### Change in volume per atom among point defects in crystals that contain silicon

To find which of 8 point defects in crystals that contain silicon came to a change in volume per atom of −2.043 %, within 0.200 %, candidates were calculated singly in CP2K 2026.2 with optB88-vdW.

The distance to the site's neighbours of each candidate, known from earlier calculations, was as follows.

| candidate | crystal structure | defect | mean distance to neighbours (Å) |
|---|---|---|---|
| SiGeSn2 | Pmm2 | 25% As, +0.5% biaxial strain in the (001) plane | 2.6604 |
| Si2Ge | Pm | Sb-doped, cell of 24 atoms | 2.6229 |
| Si5Sn3 | Pm | 10% B | 2.2631 |
| SiGe2Sn | R3m | B-doped, cell of 28 atoms | 2.2087 |
| PtSi | Pnma | 25% Ag | 2.7856 |
| TaWSi4 | C2/m | 25% Nb | 2.6911 |
| Si3Ge8Sn5 | Pm | 12.5% P | 2.5661 |
| Si7Ge3 | Imm2 | 6.67% As | 2.4893 |

Earlier results for point defects in crystals that contain silicon showed that those with a larger distance to the site's neighbours mostly had a larger change in volume per atom, and this guided the choice of candidates.

The search began with TaWSi4 with 25% Nb, which gave 1.069 %. The value lay above the target, so Si7Ge3 with 6.67% As, with a smaller distance to the site's neighbours (2.4893 Å), followed. It gave −0.160 %. The result was too high, so a crystal with a smaller distance to the site's neighbours was taken next: Si5Sn3 with 10% B, whose distance to the site's neighbours is 2.2631 Å. It gave −5.321 %. The search stopped at this point. Its guiding rule, applied to the results obtained so far, pointed to a distance to the site's neighbours between 2.2631 Å and 2.4893 Å. No untried candidate had a distance to the site's neighbours in that interval. The nearest value found was −0.160 %, for Si7Ge3 with 6.67% As.